The task is to find, among 15 crystals that contain gold, one whose mean nearest-neighbour distance equals 2.33 Å within 0.04 Å. Each candidate is calculated in turn with the unnamed plane-wave code at the PBE level. For each candidate, the mean atomic mass is available in advance, as shown below.

```
candidate,structure,mean atomic mass (u)
KNaAu2S2,Amm2,86.7
AgAu3As4O12,C2,59.5
Au4N3Cl3,C2,93.6
Rb2LiAu3,P-3m1,128.1
RbAu,CsCl type,141.2
YAuS3,C2/c,76.4
Ba2AuPtAs2,P-6m2,136.1
FeAu4,R-3m,168.7
Au2BiSbS4,Cc,106.6
In3Ag2Au3Pd4,Imm2,131.4
AuBiO2,P4mm,109.5
Au7Pt,Fm-3m,196.7
LuZrAu2Pt2,Cm,175.0
AuPdSn8,C222,125.3
In4Au,I4/mmm,131.2
```

The choice is guided by earlier results for crystals that contain gold, in which the mean nearest-neighbour distance is mostly larger where the mean atomic mass is higher.

Starting with AgAu3As4O12, the result is 1.77 Å. The value falls short of the target. Next, AuBiO2 is chosen for its higher mean atomic mass (109.5 u), and 2.31 Å is obtained. The target, 2.33 Å, is met by this crystal, which is therefore the one sought.